Using VASP 6.6.1 with rev-vdW-DF2, we search for the biaxial strain in the (10-10) plane giving GePbBiAs (R3m) a volume per atom of 28.4 Å³, within 0.1 Å³. The available settings are -1.5, -0.75, 0 and +0.75 %, and runs are limited to these.

We start at 0 % and obtain 29.0 Å³.

The value so far is too high. Since stretching a crystal usually gives it more volume, the next run uses -1.5 %, which gives 28.4 Å³. This lies within the tolerance of the target, so the search ends after two runs.